I wanted to find out which of 9 crystals that contain titanium had a band gap of 4.50 eV, within 0.06 eV. The candidates were calculated one at a time with AM05+U in VASP 6.6.1. The crystal structures used here had been relaxed beforehand with r2SCAN.

The known mean atomic mass of the candidates is listed in the next table.

| candidate | mean atomic mass (u) |
|---|---|
| PbTiO3 (P2_1/m) | 60.6 |
| ZrTiAl4O10 (Amm2) | 25.4 |
| Ti3WO8 (C2/m) | 38.0 |
| Ti2AlCuO6 (R3) | 28.2 |
| TiNiO3 (R-3) | 30.9 |
| BaTiO3 (Amm2) | 46.6 |
| TiSnO3 (P2_1/m) | 42.9 |
| TiSi2O6 (C222) | 22.2 |
| TiAl2O5 (Cmcm) | 22.7 |

Among crystals that contain titanium, a higher mean atomic mass had mostly come with a smaller band gap in earlier results, so this trend was followed when picking candidates.

1. I started with PbTiO3, which gave 3.01 eV.
2. Because the result was too low, the search turned to a lower mean atomic mass. BaTiO3, with a mean atomic mass of 46.6 u, gave 2.70 eV.
3. Against the rule of thumb, BaTiO3 took the result further from the target. The mean atomic mass was clearly not the only thing that counted, and the search went on. Since the result was below the target, I moved to a lower mean atomic mass and took Ti2AlCuO6 (28.2 u). This gave 2.17 eV.
4. For Ti2AlCuO6, the result went the wrong way, against the rule of thumb. The mean atomic mass was therefore not the whole story, and the search continued. To bring the value up, a candidate with a lower mean atomic mass was needed. The choice was TiSi2O6, at 22.2 u, and its result was 4.53 eV.

The result was within the tolerance, so this crystal was the one looked for.